**Adjustment of biaxial strain in the (0001) plane to reach a target density in Nb2AsC (P6_3/mmc)**

The search concerns Nb2AsC (P6_3/mmc) and asks which biaxial strain in the (0001) plane brings its density to 7.83 g/cm³, within 0.02 g/cm³. The answer is obtained from r2SCAN calculations in VASP. Calculations are available only at -2.4, -1.2, 0, +1.2 and +2.4 %.

The search begins at +2.4 %, where the result is 7.65 g/cm³. So far the result is too low. It is known that stretching a crystal usually lowers its density. The search therefore moves to +1.2 %, and the result there is 7.77 g/cm³. Since the previous step went the right way but fell short, the next setting lies further on, at -1.2 %. It gives 7.99 g/cm³. A straight line through the last two runs reaches the target at about +0.5 %. The nearest available setting lies at 0 %, where the result is 7.88 g/cm³. The target of 7.83 g/cm³ lies between the results for 0 % and +1.2 %, which are neighbouring settings, but neither result is within the tolerance. The closer of the two is 0 %, with 7.88 g/cm³. Linear interpolation between the two results reaches the target at about +0.5 %.